# Which of the crystals of space group P-4m2 has the wanted bulk modulus?

Using UPET with PET-OMat-S, candidates from 11 crystals of space group P-4m2 are calculated one by one until the bulk modulus matches 165 GPa within 6 GPa. The table below lists the volume per atom of every candidate, taken from earlier calculations.

```
candidate   volume per atom (Å³)
Ce2FeRuSi2                  19.1
Li2Ga2SiGe                  17.4
TiTaAl3Co3                  13.7
Li2FeCoP2                   13.2
LuMgZn3In3                  20.8
Ca2Pb3Sb3                   29.4
TiV3W8                      17.0
TiV3Cr8                     12.8
AgGaS2                      22.0
TiV3Mo8                     16.4
Y2AgAuSb4                   24.5
```

In earlier results for crystals of space group P-4m2, crystals with a larger volume per atom mostly show a lower bulk modulus. That is the rule used here to select candidates.

1. Starting with AgGaS2, the result is 61 GPa.
2. That is too low, so the next candidate should have a smaller volume per atom: Li2FeCoP2, with 13.2 Å³. It gives 82 GPa.
3. Since the result is too low, we pick a crystal with a smaller volume per atom, namely TiV3Cr8 (12.8 Å³), and get 204 GPa.

No untried candidate has a volume per atom between 12.8 Å³ and 13.2 Å³, which is where the results so far and the search rule place the wanted crystal. With that, the search is over after three runs. The nearest value came from TiV3Cr8: 204 GPa.